The question is which biaxial strain in the (001) plane gives AlHO2 (Pmn2_1) a volume per atom of 7.670 Å³, allowing 0.030 Å³. It is settled by MACE-MPA-0 calculations in MACE. Runs exist for -1.5, 0, +1.5 and +3 % only.

The search begins at 0 %, with a result of 7.294 Å³. It is known that stretching a crystal usually gives it more volume. With the current value too low, the next run uses +1.5 % and yields 7.473 Å³. A straight line through the last two runs reaches the target at about +3.2 %. The nearest available setting is +3 %, which gives 7.650 Å³. Here the result is close enough to 7.670 Å³ to fall within the tolerance, which ends the search.